The task is to pick from 10 crystals that contain oxygen the one whose bulk modulus is 38.5 GPa, to within 4.0 GPa. Each candidate in turn is calculated with PBE, using the unnamed plane-wave code.

Earlier calculations give the formation energy of each candidate:

```json
[
  {"candidate": "Li2ZnSeO", "structure": "P4/mmm", "formation energy (eV/atom)": -1.3039},
  {"candidate": "K4TaSbO6", "structure": "P3", "formation energy (eV/atom)": -1.8516},
  {"candidate": "InCu3O2", "structure": "Pmma", "formation energy (eV/atom)": -0.3940},
  {"candidate": "Li2NbSbO6", "structure": "R-3", "formation energy (eV/atom)": -2.0829},
  {"candidate": "Cu3AgO2", "structure": "R-3m", "formation energy (eV/atom)": -0.3489},
  {"candidate": "Hf2SiGeO8", "structure": "I-4", "formation energy (eV/atom)": -2.7891},
  {"candidate": "Y2O3", "structure": "C2/m", "formation energy (eV/atom)": -3.5293},
  {"candidate": "Pb4TeSeSO", "structure": "P2/m", "formation energy (eV/atom)": -0.5024},
  {"candidate": "Ba2HfPbO6", "structure": "P4/mmm", "formation energy (eV/atom)": -2.4823},
  {"candidate": "Sc2Al4GaInO12", "structure": "P-1", "formation energy (eV/atom)": -2.5948}
]
```

In crystals that contain oxygen, a higher formation energy tends to come with a lower bulk modulus. Earlier results show this, and it steers the next pick.

Y2O3 is tried first. Its bulk modulus is 142.4 GPa. That is too high. So we take a crystal with a higher formation energy: Li2ZnSeO, at -1.3039 eV/atom. It gives 74.3 GPa. Since the value is too high, the next candidate has a higher formation energy. That is Pb4TeSeSO, with -0.5024 eV/atom. Its result is 37.0 GPa. This crystal fits. No further candidate is needed.